For SrAgOF (P4/nmm), we search for the pressure that brings the lattice parameter a to 3.7768 Å. A result within 0.0050 Å counts as a match. The method is PET-OMat-S, and the program is UPET 0.3.1. The runs are limited to 0, 2, 4 and 8 GPa.

At 0 GPa, the first run gives 3.8344 Å. The value so far is too high. We know that pressure usually shortens the lattice parameters. So the next run used 2 GPa. It gave 3.8027 Å. We draw a straight line through the last two results. It meets the target at about 3.6 GPa. So we run at 4 GPa, the closest available setting, and get 3.7755 Å. That is close enough to the target of 3.7768 Å. The search stops here.